**Tuning the transverse strain of Sb (R-3m) by varying the strain along [0001] under uniaxial stress**

A value of the strain along [0001] under uniaxial stress is looked for at which the transverse strain of Sb (R-3m) lies within 0.06 % of 0.26 %. The calculations are done in UPET with PET-OMat-S. For this question, the settings at which runs can be carried out are -2.4, -1.2, +1.2 and +2.4 %, and no others.

The search is started at +2.4 %, where -0.65 % is obtained. A value that is too low has been obtained. As a crystal that is stretched in one direction usually shrinks across it, the next run is made at -1.2 %. This run yields 0.26 %. The required accuracy has been reached, and the search is finished with two runs.